So for SiSn3O8 (R-3), we're looking for the biaxial strain in the (0001) plane where the minimum direct gap comes out at 1.217 eV, within 0.020 eV. The runs are PBEsol, done in GPAW. Runs are possible at 0, +0.8, +1.6 and +2.4 %. That's the full list.

The first run is at 0 %, and it gives 1.443 eV. Too high at the extreme setting. So we can drop that end and look only the other way. +1.6 % is next. The result is 1.228 eV. That is within the tolerance. We stop here.